Search over thickness of a film with (11-20) faces for the target band gap of Al2PN (P3m1)

Target: a band gap of 1.1 eV for Al2PN (P3m1), tolerance 0.1 eV. Variable: thickness of a film with (11-20) faces. Calculations: PBE in VASP. Only the settings 5.2, 8.7, 12.2 and 15.7 Å can be run.

A first calculation at 15.7 Å returns 0.5 eV. The extreme setting used first gave a value below the target, so the search continues on one side only, with 12.2 Å. The result is 0.8 eV.

The step was too small. Going further, to 8.7 Å, gives 1.1 eV. The result meets the target of 1.1 eV within tolerance. The search ends after three runs.